The aim is to find, among 9 crystals that contain oxygen, one whose band gap comes to 6.11 eV, within 0.10 eV. I ran optB88-vdW in SIESTA 5.4.2 for one candidate at a time. I took the crystal structures as relaxed with HSE06 and did not relax them again.

The mean atomic mass of each candidate was already known. I list it below.

<table>
<tr><th>candidate</th><th>mean atomic mass (u)</th></tr>
<tr><td>TaVBi2O8 (P2/c)</td><td>65</td></tr>
<tr><td>ZnSiO3 (R-3)</td><td>28</td></tr>
<tr><td>NbAlPb2O6 (Fm-3m)</td><td>63</td></tr>
<tr><td>Mg2GeO4 (I-42d)</td><td>26</td></tr>
<tr><td>SiO2 (I-42d)</td><td>20</td></tr>
<tr><td>MgMnW2O8 (P-1)</td><td>48</td></tr>
<tr><td>MgWO4 (P2/c)</td><td>45</td></tr>
<tr><td>GeSnO4 (I-4)</td><td>43</td></tr>
<tr><td>MgMnW2O8 (P2)</td><td>48</td></tr>
</table>

Earlier results show that, among crystals that contain oxygen, a higher mean atomic mass mostly goes with a smaller band gap. This guided which candidate I tried next. For the first candidate, MgWO4, I obtained 3.37 eV. Too low. I picked Mg2GeO4 next, with a lower mean atomic mass of 26 u, and obtained 3.34 eV. The result for Mg2GeO4 moved away from the target, against the rule of thumb, so the mean atomic mass is not all that counts here. I carried on with the search regardless. To bring the value up, I turned to a crystal with a lower mean atomic mass. That was SiO2, at 20 u, which gave 6.13 eV. The value is close enough to 6.11 eV, so this crystal is the one I wanted, found after three runs.